Finding the biaxial strain in the (001) plane that gives VWC2 (Pmm2) the Fermi velocity we want

The question here is simple: which biaxial strain in the (001) plane gives VWC2 (Pmm2) a Fermi velocity of 3.43 ×10⁵ m/s, to within 0.02 ×10⁵ m/s? We answer it step by step with r2SCAN calculations in GPAW. We are limited to a fixed set of settings here, namely -4.5, -3, -1.5 and 0 %, so no other values can be chosen.

Our first calculation is at −1.5 %. The result is 3.06 ×10⁵ m/s. This is below the target. To see which way to move, we need a second run, so we try −3 % and get 3.22 ×10⁵ m/s. A straight line through the last two runs reaches the target at about −5.0 %. The nearest setting available is −4.5 %, which gives 3.43 ×10⁵ m/s. This lies within the tolerance, so the search is finished after three runs.